Among 13 crystals of space group P-3m1, one is wanted with a Sommerfeld coefficient of 0.773 mJ/(K²·mol of atoms), give or take 0.080 mJ/(K²·mol of atoms). The Sommerfeld coefficient comes from PBEsol+DMFT calculations in w2dynamics, run for one candidate at a time. The structures used here come from an earlier relaxation with r2SCAN. DMFT describes the paramagnet at 600 K. The quasiparticle mass enhancement of each candidate comes from earlier calculations and is collected in the following table.

<table>
<tr><th>candidate</th><th>mass enhancement</th></tr>
<tr><td>In3Rh2</td><td>1.1</td></tr>
<tr><td>Ti3NO2</td><td>1.4</td></tr>
<tr><td>TiAlWC</td><td>1.0</td></tr>
<tr><td>Ta2VC3</td><td>1.1</td></tr>
<tr><td>BaSr2V3O9</td><td>1.6</td></tr>
<tr><td>HfMo2C3</td><td>1.1</td></tr>
<tr><td>Ba3CaRu2Se9</td><td>1.1</td></tr>
<tr><td>ZrTiC2</td><td>1.0</td></tr>
<tr><td>PdPtTe4</td><td>1.0</td></tr>
<tr><td>Zr2VC3</td><td>1.1</td></tr>
<tr><td>Al3Co2</td><td>1.3</td></tr>
<tr><td>TiTa</td><td>1.1</td></tr>
<tr><td>Ti3PO2</td><td>1.4</td></tr>
</table>

Among crystals of space group P-3m1, a larger quasiparticle mass enhancement has mostly gone with a larger Sommerfeld coefficient in earlier results. That is a useful guide for picking the next candidate.

Starting with Ta2VC3, the calculation gives 1.139 mJ/(K²·mol of atoms). To bring the value down, a crystal with a smaller quasiparticle mass enhancement is needed. TiAlWC, with a quasiparticle mass enhancement of 1.0, gives 0.818 mJ/(K²·mol of atoms). This is the crystal that was being looked for, so the search ends here.